Finding a target minimum direct gap within crystals that contain sulfur

I look among 12 crystals that contain sulfur for one with a minimum direct gap of 1.85 eV within 0.10 eV, calculating each candidate in turn with G0W0@PBE in ABINIT 10.8.3. The crystal structures had been relaxed with PBEsol before these calculations. Each candidate's mean atomic mass is known beforehand and appears below.

| candidate | structure | mean atomic mass (u) |
|---|---|---|
| SrHfS3 | P3m1 | 72 |
| MgPbSeS | P3m1 | 86 |
| ZnS | zinc blende | 49 |
| RuS2 | Pnnm | 55 |
| SrHfS3 | cubic perovskite | 72 |
| Ba3SeS2 | P-6m2 | 93 |
| CaHfS3 | P3m1 | 63 |
| Mg3SeS2 | P-6m2 | 36 |
| Li2S | antifluorite | 15 |
| BaPb2S3 | P-3m1 | 108 |
| BaHfS3 | cubic perovskite | 82 |
| Na2S | antifluorite | 26 |

For crystals that contain sulfur, a higher mean atomic mass has mostly gone with a smaller minimum direct gap in earlier results, and this guided my choice. The first candidate is MgPbSeS, with a minimum direct gap of 2.68 eV. The result is too high. I move to a higher mean atomic mass and try BaPb2S3 (108 u), which gives 1.79 eV. This crystal meets the target of 1.85 eV, which ends the search.